Among 11 crystals that contain bromine, we look for one with a density of 2.415 g/cm³, within 0.080 g/cm³. The density is calculated with PBE in GPAW 26.7.0 for one candidate after another.

The table below lists the mean atomic mass of each candidate, which is already known.

| candidate | structure | mean atomic mass (u) |
|---|---|---|
| InAgBr2 | P-3m1 | 95.6 |
| Rb2SrSnBr6 | P2_1/c | 85.7 |
| Cs5RbBr6 | P2/m | 102.5 |
| Zn2GeP2Br2 | C2 | 60.7 |
| Li4BrCl3 | Cmmm | 26.8 |
| Cs2InAuBr6 | Fm-3m | 105.7 |
| Mg3Br4F2 | I4/mmm | 47.8 |
| Cs2ZnCdBr3Cl3 | P3m1 | 79.0 |
| Li2CuBr2Cl | P3m1 | 45.4 |
| Rb2SnBr6 | Fm-3m | 85.5 |
| K2ReBr3Cl3 | R3m | 67.8 |

Earlier results for crystals that contain bromine show that those with a higher mean atomic mass mostly have a higher density. We use this to guide the choice. We begin with Mg3Br4F2, for which the calculation gives 3.027 g/cm³. The value lies above the target. Moving to a lower mean atomic mass, we calculate Li4BrCl3, whose mean atomic mass is 26.8 u, and get 2.469 g/cm³. This is our crystal: Li4BrCl3 gives 2.469 g/cm³, which meets the target of 2.415 g/cm³. The search took two runs.